This search goes through 12 crystals of space group R-3m that contain nitrogen to find an elastic constant C44 of 112.61 GPa within 6.00 GPa. The calculations use PBEsol in the unnamed plane-wave code, one candidate at a time. Earlier calculations provide the formation energy for every candidate. The following table collects these values.

| candidate | formation energy (eV/atom) |
|---|---|
| NbAuN2 | −0.4168 |
| MgZn3C4N8 | −0.1878 |
| Sc3InN4 | −1.4845 |
| MgSn3C4N8 | −0.0043 |
| LaHfN2 | −1.7108 |
| Sc2AlInN4 | −1.2348 |
| Ge5SnN8 | −0.0192 |
| Mg2Ni3N | 0.1179 |
| SnN3 | 0.7163 |
| ZnCN2 | −0.0311 |
| YZrN2 | −1.9263 |
| ScVN2 | −1.6388 |

Earlier results for crystals of space group R-3m that contain nitrogen show that those with a higher formation energy mostly have a lower elastic constant C44. This guides the choice among the candidates.

1. The first calculation, for LaHfN2, gives 139.77 GPa.
2. Too high a result calls for a higher formation energy. The candidate Sc2AlInN4, at −1.2348 eV/atom, gives 107.06 GPa.

The crystal therefore meets the target. No further candidates were examined.